Goal: pick, from 13 point defects in crystals that contain niobium, a crystal with a defect formation energy of 1.400 eV within 0.200 eV. The defect formation energy comes from PBEsol runs in GPAW 26.7.0, one candidate at a time.

For each candidate, the maximum shift of a host atom is known from earlier calculations and appears in the following table.

| candidate | crystal structure | defect | max. shift of a host atom (Å) |
|---|---|---|---|
| TaNbAl6 | C2/m | Al vacancy (next to 8 Al, 2 Nb and 2 Ta), cell of 23 atoms | 0.068 |
| ScNb2InO8 | P2 | O vacancy (next to 1 In, 1 Nb and 1 Sc), cell of 23 atoms | 0.956 |
| Nb2PdS6 | – | S vacancy (site 2 of 3), sheet, cell of 26 atoms | 0.224 |
| Nb2W3 | I4/mmm | W-on-Nb antisite, cell of 25 atoms | 0.016 |
| NbAlSiC | R3m | Al-on-Si antisite, cell of 28 atoms | 0.066 |
| Nb3Ge | Pm-3n | Nb-on-Ge antisite, cell of 32 atoms | 0.034 |
| NbMoAs2 | P-3m1 | As-on-Nb antisite (site 1 of 2), cell of 32 atoms | 0.307 |
| NbCu2 | cubic Laves | Cu vacancy, cell of 23 atoms | 0.145 |
| TaNbW5Mo | R3m | W-on-Ta antisite, cell of 32 atoms | 0.020 |
| Nb2Mo2Si5Ge3 | Amm2 | Ge vacancy (site 3 of 3), cell of 35 atoms | 0.067 |
| ScNbSi2Te8 | Cm | Si vacancy (next to 1 Sc and 3 Te), cell of 35 atoms | 0.213 |
| Ti3NbCo8 | P-4m2 | Ti vacancy (next to 12 Co and 4 Ti), cell of 23 atoms | 0.291 |
| NbWSi3Ge | Amm2 | Ge-on-W antisite, cell of 36 atoms | 0.108 |

The choice draws on earlier results for point defects in crystals that contain niobium: where the maximum shift of a host atom is larger, the defect formation energy is mostly higher as well.

First, the W-on-Nb antisite in Nb2W3 yields −0.175 eV. That is too low, so the next candidate has a larger maximum shift of a host atom: the S vacancy in Nb2PdS6, at 0.224 Å. It gives 2.042 eV. The linear estimate from the last two results points to a maximum shift of a host atom near 0.164 Å. We take the Cu vacancy in NbCu2 (0.145 Å), the nearest of those left, and get 1.451 eV. This crystal meets the target of 1.400 eV, so the search ends after three runs.